Finding a target substitution energy among point defects in crystals that contain platinum

Which of 9 point defects in crystals that contain platinum has a substitution energy of -1.12 eV, within 0.08 eV? To find out, the substitution energy is calculated with PET-OMAD-S in UPET 0.3.1 for one candidate at a time.

The table below lists the change in volume per atom of each candidate, as known from earlier calculations.

| candidate | crystal structure | defect | change in volume (%) |
|---|---|---|---|
| V3Pt | Pm-3n | Ta-doped, cell of 32 atoms | 1.2 |
| NiPt4Si5 | P3m1 | Pd-doped, cell of 30 atoms | -0.1 |
| ZnPt6Sn | P4/mmm | Ga-doped, cell of 32 atoms | 0.2 |
| AlPtMo6 | Pm-3 | Ag-doped, cell of 32 atoms | 0.2 |
| PdPtGe | Pm | Bi-doped, cell of 27 atoms | 2.9 |
| BaPtSi3 | I4mm | La-doped, cell of 25 atoms | -1.6 |
| PdPtSiGe | P2_1/m | Bi-doped, cell of 32 atoms | 2.7 |
| PtSi | Pnma | Sn-doped, cell of 32 atoms | 1.9 |
| PtSb | NiAs type | Ga-doped, cell of 32 atoms | 0.8 |

Among point defects in crystals that contain platinum, a larger change in volume per atom mostly goes with a higher substitution energy, as earlier results show. This tells us which candidates to try first.

Starting with Ta-doped V3Pt, we obtain a substitution energy of 0.21 eV. The result lies above the target, and we therefore turn to a crystal with a smaller change in volume per atom: Pd-doped NiPt4Si5, whose change in volume per atom is -0.1 %. It gives 0.35 eV. For Pd-doped NiPt4Si5 the value has moved the wrong way, although the change in volume per atom suggested otherwise. This is a reminder that the change in volume per atom is only a rough guide, and the search continues. We are above the target, so a crystal with a smaller change in volume per atom comes next. For La-doped BaPtSi3, with -1.6 %, the value is -1.06 eV. This crystal therefore meets the target of -1.12 eV within the tolerance, and the search ends after three runs.